This brief looks for the biaxial strain in the (001) plane at which SiSn (Cm) has a mean nearest-neighbour distance of 2.5581 Å, to within 0.0020 Å. The calculations use PBE and are run with CP2K. For reference, the available settings are -1, 0, +1 and +2 %, and no others.

Starting at +2 %, the calculation gives 2.5682 Å.

So far the result is too high, and stretching a crystal usually moves its atoms apart. The search therefore continues with 0 %, and the value becomes 2.5450 Å.

A straight line through the last two runs reaches the target at about +1.1 %. The nearest available setting is +1 %, which gives 2.5568 Å.

This falls within the tolerance, so the search is complete.